The aim is to find, among 12 crystals that contain antimony, one with a maximum zone-centre phonon frequency without LO shift of 159 cm⁻¹ to within 20 cm⁻¹. Each candidate is calculated in turn with PET-OMAD-S in UPET.

The table below lists the mean atomic mass of each candidate, which is already known:

<table>
<tr><th>candidate</th><th>mean atomic mass (u)</th></tr>
<tr><td>In6Sb5P (P-3m1)</td><td>111</td></tr>
<tr><td>AgSbTeSe (R3m)</td><td>109</td></tr>
<tr><td>Al6Sb3AsP2 (Pmm2)</td><td>55</td></tr>
<tr><td>Ga3Sb2As (Imm2)</td><td>88</td></tr>
<tr><td>AlGa3Sb2P2 (Pmm2)</td><td>68</td></tr>
<tr><td>AlIn3Sb2As2 (C2)</td><td>96</td></tr>
<tr><td>AlTlSb2 (P-4m2)</td><td>119</td></tr>
<tr><td>Ga2BSbAs2 (P3m1)</td><td>70</td></tr>
<tr><td>Al2In3Sb3N2 (Imm2)</td><td>79</td></tr>
<tr><td>Al7Sb4As3 (Cm)</td><td>64</td></tr>
<tr><td>In4SbP3 (I-42m)</td><td>84</td></tr>
<tr><td>In3B4Sb4As3 (R3m)</td><td>79</td></tr>
</table>

In earlier results for crystals that contain antimony, the mean atomic mass and the maximum zone-centre phonon frequency without LO shift mostly moved in opposite directions, with a higher mean atomic mass matching a lower maximum zone-centre phonon frequency without LO shift. This informs which candidate comes next.

Starting with Al6Sb3AsP2, we obtain 403 cm⁻¹.

This is too high, so the next candidate has a higher mean atomic mass: Ga3Sb2As, with 88 u. It gives 246 cm⁻¹.

A linear estimate from the last two results gives a mean atomic mass of about 106 u. The closest remaining candidate is AgSbTeSe, at 109 u, which yields 153 cm⁻¹.

This is within the tolerance, so this crystal is the one sought.